## Screening crystals that contain lanthanum by density of states near the Fermi level

The task is to identify which of 14 crystals that contain lanthanum has a density of states near the Fermi level within 0.03 states/eV per atom of 0.52 states/eV per atom, calculating the density of states near the Fermi level with r2SCAN in GPAW for one candidate at a time. The candidates and their volumes per atom, as obtained in earlier calculations, are as follows.

```
candidate          structure  volume per atom (Å³)
LaNiSi2                 Cmcm                 18.05
LaFeAsO               P4/nmm                 17.27
LaTe               rock salt                 34.13
LaNi2P2               I4/mmm                 15.49
LaNiO3                  R-3c                 11.17
LaHg               CsCl type                 29.89
LaMg3                  Fm-3m                 26.40
LaFeO3      cubic perovskite                 11.89
LaFeGe3                 I4mm                 18.77
LaTe               CsCl type                 30.63
LaGa2                   Imma                 22.99
La2MgAu2Sn              P3m1                 26.72
LaMnO3      cubic perovskite                 11.97
LaYMgOs                F-43m                 23.82
```

Earlier results show a trend for crystals that contain lanthanum. Those whose volume per atom is larger mostly have a higher density of states near the Fermi level, and this guides the selection.

1. The first candidate is LaFeO3, with a density of states near the Fermi level of 0.29 states/eV per atom.
2. Too low. Next is LaFeAsO, whose volume per atom is larger at 17.27 Å³. Result: 0.52 states/eV per atom.

This is the crystal the search was looking for.